### A target shear modulus among crystals that contain chlorine

Among 10 crystals that contain chlorine, which has a shear modulus of 21.02 GPa? We accept a deviation of 0.50 GPa. The shear modulus comes from PET-MAD-S 1.6 calculations in UPET, one candidate at a time. Earlier calculations give the mean nearest-neighbour distance of each candidate:

```
candidate	structure	mean nearest-neighbour distance (Å)
Na2HCl	R-3m	2.6011
CsHgCl3	cubic perovskite	2.8843
Cd2AsCl	P3m1	2.6057
Na3Ag2Cl5	R-3m	2.7937
LiBiPCl	Pmn2_1	2.5465
Li5AgCl6	P-3m1	2.5837
Mg2PCl	P3m1	2.4991
CsPbICl2	Pmmm	3.1361
CsRbSr2Cl6	Amm2	2.9866
Zr2Ge2PCl	P4mm	2.7020
```

Earlier results on crystals that contain chlorine show mean nearest-neighbour distance and shear modulus moving in opposite directions in most cases. So a larger mean nearest-neighbour distance points to a lower shear modulus.

We start with LiBiPCl, which gives 15.01 GPa.

That is too low. So we take a crystal with a smaller mean nearest-neighbour distance: Mg2PCl, at 2.4991 Å. It gives 21.25 GPa.

The target was 21.02 GPa, and this crystal meets it. We stop after two runs.